### Crystals that contain tin: search for a set minimum direct gap

The target was a minimum direct gap of 0.859 eV, within 0.040 eV, among 12 crystals that contain tin. Each candidate was calculated separately with PBEsol in GPAW. The crystal structures had been relaxed beforehand with rev-vdW-DF2.

The mean atomic mass was already known for every candidate, as listed below.

| candidate | mean atomic mass (u) |
|---|---|
| Pt2SnSe3S3 (P3m1) | 93.55 |
| Ge3SnSe3S (Pm) | 75.70 |
| ZnGeSn2O4 (Cm) | 54.93 |
| Sn2Pb2Te3Se (Pm) | 139.20 |
| Ge2Sn2TeSe3 (Pm) | 93.40 |
| GeSn3O4 (Cm) | 61.59 |
| Ge7SnSe6S2 (Pm) | 72.82 |
| Ge2SnTeSe2 (P3m1) | 91.59 |
| HfSnSe2S2 (P3m1) | 86.54 |
| GeSnSeS (Pm) | 75.59 |
| MgSnO2 (P4/nmm) | 43.75 |
| ZrSn3Se4S4 (P3m1) | 74.29 |

For crystals that contain tin, earlier results showed that the minimum direct gap was mostly smaller where the mean atomic mass was higher. The search made use of this.

The search started with Pt2SnSe3S3, for which the result was 0.741 eV. Since the value was below the target, the search moved to a lower mean atomic mass with HfSnSe2S2, at 86.54 u, which gave 0.871 eV. This was the crystal that had been looked for, and the search ended.